This memo tracks a search through 11 crystals of space group Pm for a density of 10.89 g/cm³, within 0.20 g/cm³. Each candidate is run separately with PBE in Quantum ESPRESSO. The table gives the mean atomic mass of each candidate, which is known in advance.

| candidate | mean atomic mass (u) |
|---|---|
| YGaH2O4 | 28.08 |
| La2YScO6 | 50.77 |
| Ni3Pd2PtSi3 | 74.25 |
| NiPtSiGe | 88.62 |
| Ti2V2PdSi3 | 48.54 |
| Fe2SeS3 | 47.81 |
| Cd3Pt3SnSb | 145.37 |
| CoPd2PtSi4 | 72.40 |
| Mg3Hg5O8 | 75.24 |
| NaLiMn2Se4 | 56.96 |
| HfSi2N4 | 41.53 |

Earlier work on crystals of space group Pm gives a useful rule of thumb: higher mean atomic mass, mostly higher density. That is what steers the next pick. First up is Ti2V2PdSi3, with a density of 5.46 g/cm³. We fell short, so the next pick has a higher mean atomic mass. That is Cd3Pt3SnSb, with 145.37 u, giving 11.31 g/cm³. That is too high, so we move to a crystal with a lower mean atomic mass: Mg3Hg5O8, at 75.24 u. It gives 7.94 g/cm³. That is too low, so we move to a crystal with a higher mean atomic mass: NiPtSiGe, at 88.62 u. It gives 10.11 g/cm³. That wraps up the search. Going by the results so far and the rule we used to guide it, the crystal we want should have a mean atomic mass between 88.62 u and 145.37 u, but none of the untried candidates falls in that range. The closest result was Cd3Pt3SnSb's, at 11.31 g/cm³.